Wanted is the share of Ca replaced by Pb at which the volume per atom of CaF2 (fluorite) comes to 14.13 Å³, give or take 0.20 Å³. The answer comes from calculations with PBEsol in VASP. Runs are possible only at 0, 25, 50, 75 and 100 %.

The first run, at 75 %, gives 16.09 Å³. The result lies above the target. The direction is not yet known from a single run. A second run at 100 % gives 17.05 Å³.

A straight line through the last two runs reaches the target near 24 %. The nearest available setting is 25 %, which gives 14.26 Å³. This is within the tolerance. The search ends.